### Selection from crystals of space group I-4m2 for a given band gap

Which of 10 crystals of space group I-4m2 has a band gap of 1.31 eV, within 0.06 eV? Band gap is calculated one candidate at a time with r2SCAN+rVV10 in the unnamed code.

The table gives the mean nearest-neighbour distance of each candidate, taken from earlier calculations.

```json
[
  {"candidate": "Ga2In3P5", "mean nearest-neighbour distance (Å)": 2.4443},
  {"candidate": "Si5C", "mean nearest-neighbour distance (Å)": 2.1644},
  {"candidate": "GeBi2Te2S2", "mean nearest-neighbour distance (Å)": 2.8776},
  {"candidate": "MgZn4O5", "mean nearest-neighbour distance (Å)": 1.9639},
  {"candidate": "ZrHfSi2O8", "mean nearest-neighbour distance (Å)": 1.7047},
  {"candidate": "InAgAu2", "mean nearest-neighbour distance (Å)": 2.8944},
  {"candidate": "Ga3As2P", "mean nearest-neighbour distance (Å)": 2.4050},
  {"candidate": "GeSn2", "mean nearest-neighbour distance (Å)": 2.6865},
  {"candidate": "InAu2Pd", "mean nearest-neighbour distance (Å)": 2.8867},
  {"candidate": "AlGa2In2P5", "mean nearest-neighbour distance (Å)": 2.4197}
]
```

In earlier results for crystals of space group I-4m2, the band gap is mostly smaller when the mean nearest-neighbour distance is larger. This is used to pick candidates.

The first candidate, Ga3As2P, gives 1.44 eV. The result is too high, so Ga2In3P5 follows, its mean nearest-neighbour distance larger at 2.4443 Å. Result 1.29 eV. This crystal meets the target of 1.31 eV within tolerance. Search ends.